The biaxial strain in the (0001) plane at which the density of Al3Ga3As2PN3 (P31m) reaches 4.459 g/cm³, within 0.020 g/cm³, was determined by calculations with PBEsol in Quantum ESPRESSO. Runs can only be carried out at the following settings: -3.6, -2.4, -1.2 and 0 %.

A first run was made at -1.2 % and gave 4.487 g/cm³.

The run so far gave a value that is too high, and stretching a crystal usually lowers its density. This points towards 0 %, which was run next and gave 4.407 g/cm³. The search ended without a suitable setting. The results for -1.2 % and 0 %, which are neighbours among the available settings, enclose the target of 4.459 g/cm³, yet both lie outside the tolerance. -1.2 % comes closest, at 4.487 g/cm³, and linear interpolation between the two gives about -0.8 % for the target.